### The biaxial strain in the (0001) plane at which W3MoSe7S (P3m1) attains a chosen minimum direct gap

For W3MoSe7S (P3m1), we searched for the biaxial strain in the (0001) plane that brings the minimum direct gap to 1.31 eV, allowing a deviation of 0.02 eV, using rev-vdW-DF2 as implemented in VASP. Runs are available at -1, 0, +1 and +2 % and at no other settings.

Beginning at 0 %, we find 1.17 eV. The value lies below the target. With only one point we cannot tell the direction, so we tried −1 % next and obtained 1.30 eV. This is close enough to 1.31 eV to satisfy the tolerance, and the search stops at this point.